**Search over pressure for a prescribed basal-plane Drude plasma energy in Tl (hcp)**

Calculations with PBE in VASP were used to find the pressure that brings the basal-plane Drude plasma energy of Tl (hcp) to 7.3 eV within 0.1 eV. Calculations are available only at 0, 1.5, 3 and 4.5 GPa.

Starting at 4.5 GPa, the calculation gives 7.6 eV. A value that is too high at the very end of the range leaves only the settings on one side to be tried, and the search accordingly moved to 1.5 GPa, where the result was 6.9 eV. From a straight line through the previous two runs, the target is expected at about 3.2 GPa. The next run was therefore made at 3 GPa and gives 7.3 eV. This meets the target within the tolerance, so the search terminates.